### Search over thickness of a film with (100) faces for a set surface energy in TaWN2 (Imm2)

Question: which thickness of a film with (100) faces brings the surface energy of TaWN2 (Imm2) to 2.75 J/m², within 0.02 J/m²? Method: PBE in SIESTA. The settings that can be computed are 4.4, 5.8, 7.3 and 8.8 Å.

First run: 2.49 J/m² at 7.3 Å. Too low. A single run cannot show the direction, so 4.4 Å is tried next. It gives 2.76 J/m². This is within the tolerance of the target. The search ends.